Among 9 crystals that contain nickel, one with an effective electron mass of 0.587 mₑ to within 0.020 mₑ is sought. Candidates are calculated one after another, using LDA in GPAW. For each candidate, the band gap from earlier calculations is given in the following table.

| candidate | structure | band gap (eV) |
|---|---|---|
| Li2NiH4 | I4/mmm | 0.360 |
| YNiSb | half-Heusler | 0.315 |
| HfNiSn | half-Heusler | 0.418 |
| HfNiSi | half-Heusler | 0.759 |
| TiNiSi | half-Heusler | 0.816 |
| Y2Ni2SiTe | R3m | 0.368 |
| TiNiGe | half-Heusler | 0.696 |
| HfNiGe | half-Heusler | 0.638 |
| RbNiF3 | cubic perovskite | 0.963 |

The selection relies on a trend seen in earlier results for crystals that contain nickel: a larger band gap mostly accompanies a larger effective electron mass. For the first candidate, TiNiGe, the effective electron mass comes out as 0.872 mₑ. The result is too high. The next candidate therefore has a smaller band gap: HfNiGe, at 0.638 eV, which gives 0.600 mₑ. With this result the target of 0.587 mₑ is met within the tolerance, and the search among the crystals ends here.